Calculations with PET-OMAD-S+D3(BJ) in UPET 0.3.1 are used to determine the pressure at which Zr2HfGeO8 (P-4m2) has a change in volume per atom of -4.457 %, to within 0.300 %. It should be kept in mind that the calculations were restricted to 4, 8, 12 and 16 GPa.

Starting at 8 GPa, the result is -3.817 %. The value is too high, but with only one point the direction is unclear. A run at 12 GPa gives -5.402 %. The search ends without a suitable setting. The target, -4.457 %, falls between the results for 8 GPa and 12 GPa, two adjacent settings, and neither lies within the tolerance. The nearer result is that of 8 GPa, at -3.817 %. Interpolating linearly between them suggests the target would be reached near 9.6 GPa.